## Tuning the volume per atom of Sc3Ga2InN6 (P3m1) by biaxial strain in the (0001) plane

The aim is to find the biaxial strain in the (0001) plane that brings the volume per atom of Sc3Ga2InN6 (P3m1) to 10.509 Å³, to within 0.030 Å³. Calculations use r2SCAN in the unnamed plane-wave code. We can run at -3.6, -2.4, -1.2 and 0 % only.

A first run at 0 % returns 10.911 Å³.

Next comes -1.2 %, chosen because stretching a crystal usually gives it more volume and the value so far is too high. This run gives 10.709 Å³.

Linearly, the last two runs point to about -2.4 %. Running at -2.4 %, the nearest available, yields 10.508 Å³.

That is close enough to the target of 10.509 Å³, and the search stops here.